Which of 12 crystals that contain sulfur has a shear modulus of 16.19 GPa, within 0.70 GPa? The shear modulus is calculated for one candidate at a time, with SevenNet-0+D3(BJ) in SevenNet.

Below, the formation energy of each candidate is given as found in earlier calculations.

<table>
<tr><th>candidate</th><th>formation energy (eV/atom)</th></tr>
<tr><td>ZrHf2TiS8 (P2/m)</td><td>-1.5844</td></tr>
<tr><td>Sn2Se3S (C2/m)</td><td>-0.4461</td></tr>
<tr><td>CdHg4S5 (I-4m2)</td><td>-0.2959</td></tr>
<tr><td>GeSn3Se7S (Pm)</td><td>-0.3893</td></tr>
<tr><td>Ga2In2SeS3 (Cm)</td><td>-0.6231</td></tr>
<tr><td>Al2GaInS6 (R3)</td><td>-0.8905</td></tr>
<tr><td>Mg2Zn5Te6S (R3m)</td><td>-0.5423</td></tr>
<tr><td>ZrTi3S4O4 (Cm)</td><td>-2.1514</td></tr>
<tr><td>Sn3Se4S2 (Cm)</td><td>-0.4506</td></tr>
<tr><td>Hf3SeS5 (Cm)</td><td>-1.6408</td></tr>
<tr><td>Ga7InS8 (P3m1)</td><td>-0.6988</td></tr>
<tr><td>Zn5SeS4 (Imm2)</td><td>-0.8302</td></tr>
</table>

Within crystals that contain sulfur, those with a higher formation energy have mostly shown a lower shear modulus in earlier results, and this guides the search.

Calculating GeSn3Se7S first gives a shear modulus of 9.97 GPa.

The value falls short of the target, so the next choice is Al2GaInS6, whose formation energy is lower at -0.8905 eV/atom. Its result is 33.79 GPa.

A linear estimate from the last two results places the target near a formation energy of -0.5202 eV/atom. The closest remaining candidate is Mg2Zn5Te6S (-0.5423 eV/atom), which yields 13.85 GPa.

A linear estimate based on the last two results points to a formation energy of about -0.5832 eV/atom, and Ga2In2SeS3, the nearest remaining candidate at -0.6231 eV/atom, yields 13.64 GPa.

Against expectation, Ga2In2SeS3 gives a value further from the target, so the formation energy is only part of the picture. The search continues. Since the value is too low, we turn to Zn5SeS4, with a lower formation energy of -0.8302 eV/atom. The result is 28.57 GPa.

Next comes Ga7InS8, whose formation energy of -0.6988 eV/atom is closest to the linear estimate of -0.6585 eV/atom. Its result is 15.83 GPa.

This is the crystal that was sought, and no further candidates need to be checked.